The aim is to find, among 12 crystals of space group P4/mmm, one with a reflectance at 589 nm of 19.43 % to within 0.70 %. Candidates are calculated one after another using r2SCAN in VASP.

The following table lists the minimum direct gap of each candidate, known from earlier calculations.

```
candidate	minimum direct gap (eV)
Sr2ZrSnO6	3.750
CsMg4AsN2	0.855
ZrSnPb2O6	2.962
TaAlPb2O6	1.855
CaMg2PN	0.641
ZrGe2SnO6	1.932
Ca6SiSnO2	0.146
LaYAl2O6	4.081
CaMg2SbN	0.465
Mg3BN3	0.844
HfSnPb2O6	3.009
CaMg2AsN	0.400
```

For crystals of space group P4/mmm, earlier results indicate that the reflectance at 589 nm is mostly lower where the minimum direct gap is larger. This trend guides the choice. As a starting point, ZrGe2SnO6 is calculated, giving a reflectance at 589 nm of 25.24 %. Because the last result is too high, HfSnPb2O6 is chosen next for its larger minimum direct gap, 3.009 eV. It yields 18.34 %. A straight line through the last two results places the target at a minimum direct gap of about 2.839 eV. Of the remaining candidates, ZrSnPb2O6 comes closest (2.962 eV), and it gives 18.79 %. This crystal is therefore the one sought, and the search ends.